Locating the strain along [001] under uniaxial stress at which PbTiO3 (P4mm) reaches a target density

Search over strain along [001] under uniaxial stress for PbTiO3 (P4mm). Goal: density 7.85 g/cm³ ± 0.01 g/cm³. Each run uses PBEsol in VASP. Runs are available only at -1.5, 0, +1.5 and +3 %.

Run 1 at 0 % yields 8.00 g/cm³. The value is too high. Since stretching a crystal usually lowers its density, the next setting is +1.5 %, which gives 7.92 g/cm³. A straight line through the last two runs reaches the target at about +2.8 %. The nearest available setting, +3 %, gives 7.85 g/cm³. The result lies within tolerance. Total: three runs.